# Which share of As replaced by Sn brings Ga5InAs6 (Pm) to the wanted distance to the site's neighbours

The question was at which share of As replaced by Sn the distance to the site's neighbours of Ga5InAs6 (Pm) reaches 2.624 Å, within 0.006 Å. I answered it with PBEsol calculations in the unnamed code. Runs are possible at 0, 4.17, 8.33 and 16.67 % and at no setting in between.

At 8.33 %, the first result was 2.639 Å. Too high, but with only one run I couldn't tell which way to move. A second run at 4.17 % gave 2.623 Å. This lands close enough to the target of 2.624 Å, and the search ended after two runs.